This search determines the strain along [1-100] under uniaxial stress that brings the mean nearest-neighbour distance of Y2Ge2Te5 (P-3m1) to 2.9309 Å, within 0.0007 Å. Calculations use LDA and are performed in CP2K 2026.2. Runs are available only at the following settings: -1.5, -1, -0.5 and 0 %.

First run: setting 0 %, result 2.9404 Å. The current result is too high. It is known that stretching a crystal usually moves its atoms apart. Accordingly, -0.5 % is chosen next. Result: 2.9363 Å.

A straight line through the last two runs reaches the target at about -1.16 %. The nearest available setting is -1 %, which gives 2.9323 Å. Moving further in the same direction, to -1.5 %, gives 2.9286 Å. Since the target of 2.9309 Å lies between the results for the adjacent settings -1.5 % and -1 %, and neither is within the tolerance, the search stops here. Best result: -1 %, with 2.9323 Å. The straight line joining both results crosses the target at roughly -1.19 %.